Search across 12 point defects in crystals that contain carbon. Target change in volume per atom: -3.6 % ± 0.3 %. Each candidate is run with PBEsol in GPAW 26.7.0.

Distance to the site's neighbours of the candidates, from earlier calculations:

| candidate | crystal structure | defect | mean distance to neighbours (Å) |
|---|---|---|---|
| TiTaC2 | R-3m | P-doped, cell of 28 atoms | 2.362 |
| Si5C3 | P-43m | B-doped, cell of 32 atoms | 1.922 |
| TiSiC2 | P3m1 | N-doped, cell of 36 atoms | 1.969 |
| TiCr3Al2C2 | P3m1 | 16.7% Nb | 2.152 |
| Ti3AlC | Pm-3m | Ge-doped, cell of 40 atoms | 2.901 |
| NbC | I4/mmm | 25% S, +1.6% biaxial strain in the (001) plane | 2.457 |
| VInC2 | Cm | 11.1% Hf, +1.5% biaxial strain in the (11-20) plane | 2.155 |
| SiSnC2 | P3m1 | Sb-doped, cell of 36 atoms | 2.079 |
| SiPbC2 | P-4m2 | Al-doped, cell of 32 atoms | 2.041 |
| SiGeSn2C4 | P-4m2 | In-doped, cell of 32 atoms | 2.192 |
| Si5Ge2C3 | Cm | Bi-doped, cell of 30 atoms | 2.328 |
| Si6GeC5 | R3 | N-doped, cell of 48 atoms | 1.939 |

The choice follows a trend seen before in point defects in crystals that contain carbon. A larger distance to the site's neighbours there mostly means a larger change in volume per atom.

Starting point In-doped SiGeSn2C4, result 0.1 %. This is too high, so a crystal with a smaller distance to the site's neighbours comes next: B-doped Si5C3, whose distance to the site's neighbours is 1.922 Å. It gives -3.5 %. Match found after two runs: this is the crystal that was sought.